Question: at which share of As replaced by Sb does the mean nearest-neighbour distance of Al5As4P (Imm2) reach 2.448 Å, within 0.006 Å? Calculations with PET-OMat-S in UPET 0.3.1 are used to answer it. Runs are available only at 0, 25, 50, 75 and 100 %.

A first calculation at 100 % returns 2.574 Å. The first run used the setting at one end of the range, and its value came out too high. Only settings on one side remain, so 75 % is next. It gives 2.516 Å. On a linear estimate the target lies at about 46 %. Running at the nearest available setting, 50 %, yields 2.494 Å. Since the last step moved toward the target without reaching it, the next run is at 0 %. Result: 2.444 Å. The result meets the target (2.448 Å) within tolerance. Search complete. An exact value of 2.448 Å would correspond to roughly 4.0 %, interpolated between runs.